**On the biaxial strain in the (001) plane required for a chosen density in TaMo5 (Cmmm)**

At which biaxial strain in the (001) plane does the density of TaMo5 (Cmmm) reach 11.476 g/cm³, within 0.020 g/cm³? Calculations with PBE in VASP 6.6.1 are used to find out. Only the settings -1, 0, +1 and +2 % can be computed.

The search begins at 0 %, which gives 11.316 g/cm³. So far the result is too low. It is known that stretching a crystal usually lowers its density. The search therefore moves to -1 %, which gives 11.467 g/cm³. With the target at 11.476 g/cm³, the result falls within the tolerance. The search therefore stops.